The task is to find the biaxial strain in the (001) plane that brings the density of GaIn3P4 (P-4m2) to 4.63 g/cm³, within 0.01 g/cm³. Each run is a calculation with PBE+D3 in GPAW. Only the settings -1.6, -0.8, 0, +0.8 and +1.6 % can be computed. Values between them are not available.

A first calculation at 0 % yields 4.56 g/cm³. So far the result is too low. It is known that stretching a crystal usually lowers its density. The search therefore moves to -0.8 %. The value there is 4.60 g/cm³.

The last two runs define a straight line. It meets the target at roughly -1.40 %. The closest setting available is -1.6 %, with a result of 4.63 g/cm³. The target is reached at -1.6 %, with 4.63 g/cm³. In total, three runs were needed.